## On the biaxial strain in the (0001) plane required for a target mean nearest-neighbour distance in SiSn (wurtzite)

Calculations with r2SCAN in GPAW serve to establish the biaxial strain in the (0001) plane at which SiSn (wurtzite) attains a mean nearest-neighbour distance of 2.622 Å, within 0.001 Å. The available runs are restricted to the settings 0, +0.75, +1.5 and +2.25 %.

The first run, at 0 %, gives 2.599 Å. The last value was too low. Because stretching a crystal usually moves its atoms apart, the search continued at +1.5 %, where the value is 2.619 Å. The last step brought the result closer without reaching the target. A further step to +2.25 % gives 2.622 Å. With this result the target of 2.622 Å is met within the tolerance, and the search ends.